The question here is which biaxial strain in the (0001) plane sets the Poisson's ratio of SiC (wurtzite) to 0.131, within 0.003, and we answer it with PBEsol calculations in Quantum ESPRESSO 7.5. The available settings are -1.5, 0, +1.5 and +3 %, and no others.

The search begins at 0 %, where the result is 0.173.

The value is too high. With only one run we cannot tell the direction, so we try +3 % as well and obtain 0.131.

This lies within the tolerance of the target, so the search ends.